### Searching crystals that contain hafnium for a chosen volume per atom

Here is our question. Which of 9 crystals that contain hafnium has a volume per atom of 10.582 Å³, within 0.300 Å³? We calculate the volume per atom for one candidate at a time, using PBEsol in SIESTA. We already know the mean atomic mass of each candidate. They are shown in the table below.

```
candidate       structure  mean atomic mass (u)
HfNiSn       half-Heusler                 118.6
Hf2TiSnO8            Immm                  54.3
HfNbN2                 C2                  74.9
ZrHfS4             P2_1/m                  66.3
Hf3C2            P6_3/mmc                 111.9
HfSi2SnO8             P-1                  40.1
ZrHf2TiN4            P2/m                  69.0
Hf2CoNi2Si4          Imm2                  71.7
HfNiSiGe               Pm                  84.5
```

For crystals that contain hafnium, a higher mean atomic mass mostly goes with a larger volume per atom. Earlier results show this. It helps us pick the next candidate.

We start with Hf2CoNi2Si4. The calculation gives 15.014 Å³. This result is too high. So we pick a crystal with a lower mean atomic mass. We choose HfSi2SnO8, whose mean atomic mass is 40.1 u. It gives 9.977 Å³. This result is too low. So we pick a crystal with a higher mean atomic mass. We choose Hf2TiSnO8, whose mean atomic mass is 54.3 u. It gives 11.932 Å³. After three runs, the search has not found the crystal it was looking for. The search rule and the results so far both point to a mean atomic mass between 40.1 u and 54.3 u. We checked the remaining candidates against this range. None of them falls inside it. For comparison, the closest result was 9.977 Å³, for HfSi2SnO8.